Finding the biaxial strain in the (001) plane that gives PtO2 (Pnnm) a target minimum optical phonon frequency

For PtO2 (Pnnm), the biaxial strain in the (001) plane is changed until the minimum optical phonon frequency comes to 172.56 cm⁻¹, within 0.60 cm⁻¹. Method: r2SCAN. Program: VASP. Runs are available only at -2.4, -1.2, 0, +1.2 and +2.4 %.

Starting at 0 % gives 175.86 cm⁻¹. The result is too high. One point does not give a direction. So the next run is at -2.4 %, giving 181.77 cm⁻¹.

A linear estimate from the last two runs puts the target at about +1.3 %. The next run is at +1.2 %, the nearest setting. Result: 172.73 cm⁻¹. That is close enough to 172.56 cm⁻¹. Search done after three runs.